The aim was a density of 11.923 g/cm³ for Ru3Mo (Imm2), within 0.006 g/cm³, by adjusting the strain along [001] under uniaxial stress. All runs were PBEsol calculations in SIESTA. We can run at -0.75, 0, +0.75 and +1.5 %, but not at anything in between or beyond those.

To begin with I did a run at 0 % and got 11.963 g/cm³. Because stretching a crystal usually lowers its density, a value that is too high tells you which side of the range to search. I therefore went to +0.75 % and got 11.920 g/cm³. That falls within the tolerance, so no further runs were needed. Interpolating between the runs, exactly 11.923 g/cm³ would be reached at about +0.698 %.